**A search of crystals of space group Pm for a given Young's modulus**

Among 16 crystals of space group Pm, one with a Young's modulus of 182.4 GPa, within 9.0 GPa, is sought. Calculations use MACE-MPA-0 in MACE 0.3.16, one candidate per run. The volume per atom of each candidate is known from earlier calculations and is listed below.

```
candidate,volume per atom (Å³)
Zn2Cd2Se3S,25.9
Co6Ni2SiGe3,11.4
Co6Ni2Si3Ge,10.9
PtIrSi,14.4
AlGaB4N6,7.6
Zn3CdTe2Se2,28.1
Zr4Ni4Si3Ge,15.3
Mg3CdO4,13.2
Ca4SeS3O12,14.5
CoPtRu6Si8,13.7
AlGaIn4Sb6,33.9
HfSi5N8,11.5
Ni7PdSi8,12.4
Mg6TeSe3S2,27.0
NiPd3Pt4Si8,14.7
ZnBe2CdO4,10.2
```

In earlier results for crystals of space group Pm, the volume per atom and the Young's modulus mostly move in opposite directions. A candidate with a larger volume per atom is therefore expected to have a lower Young's modulus.

First run: Co6Ni2SiGe3, giving 206.9 GPa. Mg3CdO4 follows, chosen for its larger volume per atom of 13.2 Å³. Result: 94.6 GPa. Estimating linearly, the target corresponds to a volume per atom of about 11.8 Å³. HfSi5N8, at 11.5 Å³, is run next and gives 200.6 GPa. From a straight line through the last two points, the target lies at a volume per atom of roughly 11.8 Å³. Ni7PdSi8, with 12.4 Å³, comes closest and gives 185.8 GPa. The target is met within the tolerance, and this crystal ends the search.